Screening crystals of three elements for a target density

The aim is to find, among 14 crystals of three elements, one with a density of 5.351 g/cm³, within 0.200 g/cm³. We calculate the density for one candidate at a time with r2SCAN+D3(BJ) in the unnamed code. For each candidate, the mean atomic mass is already available:

```
candidate  structure  mean atomic mass (u)
WSnS4          P-6m2                    72
Ga8Se5S3        P3m1                    66
AgNO2           Imm2                    38
TiPBr           P3m1                    53
WSeS          P6_3mc                    98
Ga2SbBr           Cm                    85
NiPt2Se6         R-3                   103
ZnGa2S4         R-3m                    48
MgGeP2         I-42d                    40
SiGe3O8         C2/m                    31
CaCl2O4         Ccce                    25
CdTiO3           R3c                    42
HfWO5           I4mm                    63
TiNbS4         P-6m2                    45
```

Among crystals of three elements, a higher mean atomic mass has mostly gone with a higher density in earlier results, and the search uses that as a guide.

First up is WSnS4. Its density comes out at 5.936 g/cm³. That is too high, so next comes a crystal with a lower mean atomic mass: HfWO5, at 63 u. It gives 5.490 g/cm³. That fits, so the search stops with this crystal.